Tuning the volume per atom of TaCo2Ru (P4/mmm) by strain along [100] under uniaxial stress

At which strain along [100] under uniaxial stress does TaCo2Ru (P4/mmm) reach a volume per atom of 12.79 Å³, within 0.01 Å³? We answer this with r2SCAN calculations in GPAW. The available settings are -1.2, 0, +1.2 and +2.4 %, and runs are limited to these.

The first run, at 0 %, gives 12.75 Å³. The value so far is too low. Since stretching a crystal usually gives it more volume, the next run uses +1.2 %, which gives 12.79 Å³. This lies within the tolerance of the target, so the search ends after two runs.